Looking for the biaxial strain in the (0001) plane that gives AlN (wurtzite) a volume per atom of 10.489 Å³ (within 0.020 Å³). Using PET-OMAD-S+D3(BJ) in UPET 0.3.1. We can compute at -1.5, -0.75, 0, +0.75 and +1.5 % and at no other settings.

First calculation at 0 % gives 10.278 Å³. +1.5 % is next, because stretching a crystal usually gives it more volume and the value so far is too low. It gives 10.485 Å³. Close enough to 10.489 Å³. Search done after two runs.